# The density of Cr3WMo2N6 (Cm) as a function of strain along [010] under uniaxial stress

Calculations with SevenNet-l3i5 in SevenNet are used to answer one question: at which strain along [010] under uniaxial stress does Cr3WMo2N6 (Cm) reach a density of 9.298 g/cm³, within 0.008 g/cm³? The available settings are limited to -3, -2, -1 and 0 %. Other settings cannot be computed.

We start at -3 %. The result is 9.355 g/cm³.

Here the result is too high. Since stretching a crystal usually lowers its density, we can tell where to look rather than guess. The next run uses -2 %, and it yields 9.301 g/cm³.

We are now within the tolerance, and the search is complete.